# Mn2Co4GeSb (R-3m): the biaxial strain in the (0001) plane needed for a target density of states near the Fermi level

At which biaxial strain in the (0001) plane does the density of states near the Fermi level of Mn2Co4GeSb (R-3m) reach 0.58 states/eV per atom, within 0.01 states/eV per atom? PBEsol calculations in FLEUR answer this. Before these calculations, all structures had been relaxed with LDA. No setting other than -3, -2, -1 and 0 % can be run.

Run one, at 0 %: 0.41 states/eV per atom. An extreme setting was tried first and returned a value below the target. The search continues on the one side left, with −2 %, which gives 0.58 states/eV per atom. The result lies close enough to 0.58 states/eV per atom, within the tolerance, and the search is complete.